This search looks among 12 crystals that contain carbon for one whose density equals 5.905 g/cm³, within 0.300 g/cm³. Candidates are calculated one after the other with r2SCAN in GPAW. The following table gives the mean atomic mass of every candidate, which is known in advance.

| candidate | mean atomic mass (u) |
|---|---|
| Li2PtC2 (P-3m1) | 46.60 |
| AgCNO (R3m) | 37.47 |
| TaAlCN (P3m1) | 58.49 |
| SiSn3C4 (P-43m) | 54.03 |
| LaNi2B2C (I4/mmm) | 48.32 |
| HfTaSiC (R3m) | 99.88 |
| Nb2InC (P6_3/mmc) | 78.16 |
| TaNbWC3 (I4mm) | 82.29 |
| Ta3AlC2 (P6_3/mmc) | 98.98 |
| Si2Ge3SnC6 (Cm) | 38.74 |
| Nb2Mo2CN3 (P3m1) | 53.97 |
| SnC (rock salt) | 65.36 |

In earlier results for crystals that contain carbon, the density mostly rises with the mean atomic mass, so that a higher mean atomic mass goes with a higher density. The candidates are chosen accordingly.

For the first candidate, HfTaSiC, the calculation gives 11.246 g/cm³. To bring the value down, the next candidate should have a lower mean atomic mass. The choice is SiSn3C4, at 54.03 u, which gives 6.241 g/cm³. By a straight line through the two latest results, the target lies near a mean atomic mass of 50.95 u. So next is LaNi2B2C, at 48.32 u: 6.888 g/cm³. With LaNi2B2C, the result moved away from the target instead of toward it. The mean atomic mass is a useful guide but not a complete one, and the search continues. Since the value is too high, a candidate with a lower mean atomic mass is chosen next. This is Si2Ge3SnC6, whose mean atomic mass is 38.74 u, and its result is 5.335 g/cm³. From the last two points, a straight line predicts a mean atomic mass of roughly 42.26 u. The nearest remaining crystal is Li2PtC2, with 46.60 u. It yields 5.751 g/cm³. This value matches 5.905 g/cm³ within the tolerance, so this crystal is the one that was looked for.